## Finding a crystal with a set mean nearest-neighbour distance among crystals that contain chlorine

We are looking among 8 crystals that contain chlorine for one with a mean nearest-neighbour distance of 2.670 Å, to within 0.010 Å. Each candidate is calculated separately with PET-MAD-S 1.6 in UPET 0.3.1.

The candidates and their known mean atomic mass are listed in the table below.

```
candidate           mean atomic mass (u)
SrBrCl (Cmmm)                       67.7
CdCl2 (rutile)                      61.1
Sn2NClF4 (Pmmm)                     45.4
BaCdCl2F2 (R-3m)                    59.8
NaLiSn4Cl10 (I422)                  53.7
Na2ClF (P4/mmm)                     25.1
Cs2PbCl6 (Fm-3m)                    76.2
CsRbCl2 (P4/mmm)                    72.3
```

Earlier results for crystals that contain chlorine show that those with a higher mean atomic mass mostly have a larger mean nearest-neighbour distance. We use this to guide the choice among the candidates.

First up is Sn2NClF4, with a result of 2.104 Å.

That is too low, so next we take a crystal with a higher mean atomic mass: SrBrCl, whose mean atomic mass is 67.7 u. It gives 2.943 Å.

A straight line through the last two results puts the target at a mean atomic mass of about 60.4 u. Of the candidates left, BaCdCl2F2 comes nearest (59.8 u), and it gives 2.660 Å.

The result lies within the tolerance, so this crystal is the one we wanted.